Finding a target minimum direct gap among crystals of space group Ima2 that contain oxygen

Using PBEsol in Quantum ESPRESSO 7.5, the minimum direct gap was calculated for one candidate at a time, to find which of 8 crystals of space group Ima2 that contain oxygen reaches 7.158 eV, within 0.200 eV.

For each candidate the mean atomic mass is already known. It is listed here.

| candidate | mean atomic mass (u) |
|---|---|
| GaBSO2 | 28.9 |
| CO2 | 14.7 |
| MgZn2CdO4 | 41.4 |
| MgZnO2 | 30.4 |
| GaBSeO2 | 38.3 |
| MgZn2GeO4 | 36.5 |
| MgZn2HgO4 | 52.5 |
| SiO2 | 20.0 |

Earlier data on crystals of space group Ima2 that contain oxygen point the way here. Those with a higher mean atomic mass mostly show a smaller minimum direct gap.

A first calculation for MgZn2CdO4 yields a minimum direct gap of 0.890 eV. The result lies below the target. We therefore moved to a lower mean atomic mass and tried CO2 (14.7 u), which gives 7.172 eV. The search is finished: this is the crystal that was sought, found after two runs.